**Locating the target ionisation energy in a screen of films with (100) faces**

Goal: find which of 13 films with (100) faces has an ionisation energy of 5.4 eV, within 0.1 eV. Candidates are calculated one at a time with PBE in GPAW 26.7.0. The crystal structures were relaxed beforehand with LDA.

Earlier calculations give the following band gap for the candidates:

| candidate | crystal structure | film | band gap (eV) |
|---|---|---|---|
| ScIn3Te2Se2(100) | – | 8 Å, Se at the surface | 0.858 |
| Bi2TeO2(100) | I4/mmm | 3.9 Å | 0.883 |
| ScIn3Te2S2(100) | – | 8 Å, S at the surface | 0.910 |
| TiSnO4(100) | I-4m2 | 7.6 Å | 2.809 |
| ScIn3Te4(100) | – | 8 Å, Te at the surface | 0.636 |
| Ga2O3(100) | C2/m | 5.9 Å | 2.449 |
| AlGaO3(100) | C2/m | 17.3 Å | 3.426 |
| GaTlSe2(100) | I4/mcm | 15.6 Å | 0.491 |
| SiSn(100) | Pmma | 16.6 Å, H-capped | 0.634 |
| GaIn3Te4(100) | I-42m | 4.1 Å | 0.395 |
| ZrTiO4(100) | I-4m2 | 5.8 Å | 2.674 |
| Cd2SeS(100) | Pmn2_1 | 8.3 Å | 1.800 |
| HfSnO4(100) | Cmmm | 13.4 Å | 1.522 |

Among films with (100) faces, a larger band gap has mostly gone with a higher ionisation energy in earlier results, and the choice follows this.

The first candidate is Cd2SeS(100), with an ionisation energy of 5.9 eV. Too high. We move to a smaller band gap and take ScIn3Te2S2(100) (0.910 eV), which gives 5.6 eV. The result is above the target, so the next candidate has a smaller band gap. ScIn3Te4(100), at 0.636 eV, gives 4.9 eV. A linear estimate from the last two results places the target near a band gap of 0.832 eV. The closest remaining candidate is ScIn3Te2Se2(100), at 0.858 eV, which gives 5.4 eV. That matches the target of 5.4 eV, so this crystal is the one sought. The search ends after four runs.